### Adjusting the biaxial strain in the (0001) plane to reach a required volume per atom of Hf6O (P-31c)

For Hf6O (P-31c), the biaxial strain in the (0001) plane is sought at which the volume per atom comes to 19.152 Å³ (within 0.040 Å³). Calculations with r2SCAN in the unnamed plane-wave code were used for this. Calculations can be carried out at -1, 0, +1 and +2 % only.

The first run, at 0 %, gives 19.419 Å³.
The value so far is too high. Since stretching a crystal usually gives it more volume, the next run uses −1 %, which gives 19.135 Å³.
That lies within the tolerance, and no further runs were needed.
Interpolating between the runs, a value of exactly 19.152 Å³ is estimated at about −0.94 %.